## Finding the strain along a shortest lattice vector under uniaxial stress that gives BiSb5Te9 (single layer) a chosen electron affinity

This section looks for the strain along a shortest lattice vector under uniaxial stress that gives BiSb5Te9 (single layer) an electron affinity of 4.43 eV, allowing a tolerance of 0.01 eV. The calculations were carried out with WC in GPAW 26.7.0. Before these calculations, the structures were relaxed using a different method, PBE. The calculations were limited to the settings 0, +0.5, +1 and +2 %. Any answer therefore refers to one of these values rather than to a point in between.

Starting at +1 % gives a value of 4.35 eV.

As the value is too low and the right direction is not yet known, the next run was at 0 %. It gives 4.29 eV.

A linear estimate based on the last two runs gives about +2.33 %. The nearest available setting is +2 %, and there the result is 4.43 eV.

As this falls within the tolerance, no further runs were needed.